Search among crystals of space group Pm for a chosen Young's modulus

The question here is which of 12 crystals of space group Pm has a Young's modulus of 391.59 GPa, within 10.00 GPa. The Young's modulus was calculated with PET-OMat-S in UPET, for one candidate at a time.

Earlier calculations give the mean nearest-neighbour distance of every candidate. These values are collected in the table below.

```
candidate    mean nearest-neighbour distance (Å)
HfV3Si3Ge                                 2.4818
Pt3IrSi2Ge2                               2.4622
Co8Si7Ge                                  2.2877
Ta3Ir4MoSi4                               2.4769
Ni2IrMoSi4                                2.3989
Hf2TiNiSi8                                2.4591
ZrCu2PbTe4                                2.6876
Nb2PtIrW4                                 2.6012
HfTa2W3C6                                 2.1915
TaW5N6                                    2.1989
AlGa3SbAsP2                               2.4331
HfTiCN                                    2.1715
```

Earlier results for crystals of space group Pm show that those with a larger mean nearest-neighbour distance mostly have a lower Young's modulus. We use this to guide the choice of candidates.

The search begins with Nb2PtIrW4. Its Young's modulus is 280.43 GPa.

This is below the target, so we turned to Hf2TiNiSi8, whose mean nearest-neighbour distance of 2.4591 Å is smaller. Its result is 151.15 GPa.

For Hf2TiNiSi8, the value moved away from the target instead of toward it. Clearly the mean nearest-neighbour distance is not the only factor, but the search goes on. Since the result is too low, we moved to a smaller mean nearest-neighbour distance and calculated HfTiCN (2.1715 Å), obtaining 393.43 GPa.

That matches the target of 391.59 GPa, so this is the crystal sought, found after three runs.